Which share of Co replaced by Rh brings the density of Al2CoRu (P4/mmm) to 7.3 g/cm³, give or take 0.1 g/cm³? The calculations below, done with HSE06 in the unnamed plane-wave code, settle it. The available runs are at 0, 33.3, 66.7 and 100 %, and computing at any other setting was not possible.

I began at 66.7 % and got 7.9 g/cm³. Since the value is too high and a single point gives no direction, I tried 100 % next, which gives 8.2 g/cm³. A straight line through the last two runs reaches the target at about 0 %. The nearest available setting is 0 %, which gives 7.3 g/cm³. That is within tolerance of the target, so the search stops here.